Using MACE-MPA-0 in MACE, we calculate the density of 13 crystals that contain germanium one by one until one reaches 5.47 g/cm³, within 0.20 g/cm³.

For all candidates the mean atomic mass is known beforehand. The table below gives it.

```json
[
  {"candidate": "TaW2MoSi6Ge2", "structure": "I4mm", "mean atomic mass (u)": 79.9},
  {"candidate": "CeFeCoGe2", "structure": "I-4m2", "mean atomic mass (u)": 80.0},
  {"candidate": "Ge3SnS4", "structure": "Pmmm", "mean atomic mass (u)": 58.1},
  {"candidate": "Y4Pt4GeSn3", "structure": "P-43m", "mean atomic mass (u)": 130.4},
  {"candidate": "Si2Ge", "structure": "Imma", "mean atomic mass (u)": 42.9},
  {"candidate": "In4GeO8", "structure": "C2/m", "mean atomic mass (u)": 50.8},
  {"candidate": "Ge5C", "structure": "Imm2", "mean atomic mass (u)": 62.5},
  {"candidate": "HfGeN2", "structure": "P4/nmm", "mean atomic mass (u)": 69.8},
  {"candidate": "SiGe2SnO8", "structure": "C2/m", "mean atomic mass (u)": 35.0},
  {"candidate": "Pt2SiGe", "structure": "Pmn2_1", "mean atomic mass (u)": 122.7},
  {"candidate": "AlCoGe", "structure": "P4_2/mmc", "mean atomic mass (u)": 52.8},
  {"candidate": "HfTaCo4Ge4", "structure": "Cmmm", "mean atomic mass (u)": 88.6},
  {"candidate": "Zn2GeSbP", "structure": "P4mm", "mean atomic mass (u)": 71.2}
]
```

Within crystals that contain germanium, the density has mostly been higher where the mean atomic mass is higher, according to earlier results. This rule, limited to crystals that contain germanium, steers the choice of candidates. For Ge3SnS4, the first candidate, the calculated density is 4.49 g/cm³. Since the result lies below the target, we turn to a crystal with a higher mean atomic mass. This is HfGeN2, at 69.8 u, and it gives 8.62 g/cm³. The last two points, on a straight line, reach the target at a mean atomic mass near 60.9 u. The nearest candidate still untried is Ge5C (62.5 u), which gives 5.56 g/cm³. This is close enough to 5.47 g/cm³, so this crystal is the answer to the search.